Tuning the band gap of K2Se (antifluorite) by share of Se replaced by S

For K2Se (antifluorite), I need the share of Se replaced by S that brings the band gap to 2.080 eV, within 0.010 eV. The runs use PBE in VASP. Runs are possible at 0, 25, 50, 75 and 100 % only.

At 75 % the result is 2.241 eV.

The result is too high. With only one point I do not know which way to move, so I run 100 %: 2.316 eV.

Drawing a straight line through the last two results, I expect the target at about 21 %. At 25 %, the nearest setting, the result is 2.121 eV.

From a straight line through the last two runs: about 9 %. Next run at 0 %, the closest I can use. Result: 2.087 eV.

That meets the target of 2.080 eV, and I end the search.